# Tuning the mean nearest-neighbour distance of WMoTeS3 (single layer) by biaxial strain in its plane

At which biaxial strain in its plane does WMoTeS3 (single layer) have a mean nearest-neighbour distance of 2.457 Å? Tolerance 0.002 Å. Runs use Stillinger-Weber in LAMMPS. Settings are limited to 0, +0.8, +1.6 and +3.2 %. Other values cannot be run.

First calculation at +3.2 % gives 2.477 Å. Value too high at this point. Stretching a crystal usually moves its atoms apart, so we try +0.8 % next. The run gives 2.447 Å. By a straight line through the last two points, the target lies at about +1.60 %. The run at +1.6 %, the closest setting available, gives 2.457 Å. The result is within the tolerance. The search is finished after three runs.